Which biaxial strain in the (0001) plane gives Zn2HgS3 (P3m1) a density of 5.421 g/cm³, to within 0.007 g/cm³? Calculations with r2SCAN in VASP are used to find out. Consider only -1, -0.5, 0, +0.5 and +1 %, since runs at any other setting are not possible here.

Start with +1 %. The result is 5.407 g/cm³. With the value too low, the next setting is chosen on the side indicated by the fact that stretching a crystal usually lowers its density. This is 0 %, and the result is 5.480 g/cm³.

The target is bracketed by 0 % and +1 %. At +0.5 %, inside this interval, the calculation gives 5.443 g/cm³. The settings +0.5 % and +1 % are neighbours, and the target 5.421 g/cm³ lies between their results, but neither result is within the tolerance. The closer of the two is +1 %, with 5.407 g/cm³. Linear interpolation between the two results reaches the target at about +0.81 %.

The runs described above are listed below in the order in which they were made.

```
strain (%)  density (g/cm³)
1                     5.407
0                     5.480
0.5                   5.443
```